Search over strain along [11-20] under uniaxial stress for a target density of GaBP2 (R3m)

This section determines the strain along [11-20] under uniaxial stress for which GaBP2 (R3m) has a density of 3.569 g/cm³, with a tolerance of 0.007 g/cm³. The calculations were done with CP2K 2026.2 at the PBE level. Runs are limited to 0, +1.5, +3 and +4.5 %.

Run 1 at 0 % gives 3.657 g/cm³. So far the value is too high. It is known that stretching a crystal usually lowers its density. The next setting is therefore +3 %, which gives 3.587 g/cm³. The target has not yet been reached in this direction, and +4.5 % is tried next. The result is 3.554 g/cm³. Of the available settings, +3 % and +4.5 % are neighbours whose results lie on either side of the target of 3.569 g/cm³, both outside the tolerance. +4.5 % gives the closest value, 3.554 g/cm³. The target would be reached at about +3.8 % on a straight line between the two results.

All runs are summarised below in the order of execution.

```
strain (%)  density (g/cm³)
0                     3.657
3                     3.587
4.5                   3.554
```